Matching a wanted c-axis lattice thermal conductivity at 300 K for NaNbS2 (P6_3/mmc) by adjusting the strain along [0001] under uniaxial stress

For NaNbS2 (P6_3/mmc), which strain along [0001] under uniaxial stress brings the c-axis lattice thermal conductivity at 300 K to 4.51 W/(m K), within 0.05 W/(m K)? Each trial is a PBEsol calculation in Quantum ESPRESSO 7.5. The available settings are -1.5, -1, -0.5 and 0 %. There are no runs at any other setting.

At 0 %, the result is 4.41 W/(m K). We started at one end of the settings and landed too low. So the search continues on the only side left, with −1 %, giving 4.96 W/(m K).

The target lies between the results at −1 % and 0 %, so next is −0.5 %, between the two. It gives 4.68 W/(m K). No available setting hits 4.51 W/(m K) within the tolerance. The two neighbours −0.5 % and 0 % bracket it, and of these 0 % is closer, at 4.41 W/(m K). Linear interpolation between them puts the target at about −0.19 %.